Which of these 12 crystals of two elements reaches a mean nearest-neighbour distance of 2.5193 Å, to within 0.0500 Å? To find out, we run PBE calculations in GPAW, one crystal after another.

The following table gives the mean atomic mass of each candidate, known before the search starts.

```
candidate            mean atomic mass (u)
Ag2Hg (P6/mmm)                        139
InTe (I4/mcm)                         121
CaPd2 (cubic Laves)                    84
SnC (wurtzite)                         65
TlI (CsCl type)                       166
MoGe2 (Pnma)                           80
VO2 (fluorite)                         28
Ag3Sn (Pmmn)                          111
AlCo3 (Immm)                           51
GaBi (R-3m)                           139
CsO2 (I4/mmm)                          55
FeCo (C2/m)                            57
```

Among crystals of two elements, a higher mean atomic mass has mostly gone with a larger mean nearest-neighbour distance in earlier results, and the search uses this to choose candidates. Our first calculation is for GaBi, with a result of 3.2726 Å. We need to come down, so we try MoGe2, whose mean atomic mass of 80 u is lower. The calculation gives 2.6063 Å. Drawing a straight line through the two latest results, we expect the target near a mean atomic mass of 72 u. The closest remaining candidate is SnC (65 u), which gives 2.1948 Å. The search ends here without a match. Based on the results so far and the rule that guided the search, the wanted crystal should have a mean atomic mass between 65 u and 80 u, but none of the untried candidates falls in that range. The closest result came from MoGe2, at 2.6063 Å.